At which share of N replaced by C does the lattice parameter a of NbN (WC type) come to 3.014 Å, within 0.005 Å? We answer this with calculations using HSE06 in the unnamed code. Calculations were possible only at 0, 25, 50, 75 and 100 %.

Our first run is at 100 %, and it comes out at 3.042 Å. With the first run at an extreme setting and its value too high, every remaining setting lies on one side of it. Of these, we take 50 % next, and it gives 2.987 Å. A linear estimate from the last two runs puts the target near 75 %, so we run at 75 %, the closest setting available, and get 3.013 Å. With this result inside the tolerance, we can stop the search.